What we set out to find was the pressure that brought the maximum zone-centre phonon frequency without LO shift of MgZnSe2 (R3m) to 317.66 cm⁻¹ within 2.00 cm⁻¹, using PBEsol calculations in VASP. Only the settings 0, 1.5, 3, 4.5 and 6 GPa are admissible for the calculations.

We started at 0 GPa and got 293.73 cm⁻¹. That first run, at the outermost setting, gave a value that was too low. Nothing lay past it, so we went the other way to 1.5 GPa, and the result was 306.17 cm⁻¹. We drew a straight line through the last two points, which hit the target near 2.9 GPa. We ran at 3 GPa, the closest setting we had, and got 317.58 cm⁻¹. That was within the tolerance, so we stopped there.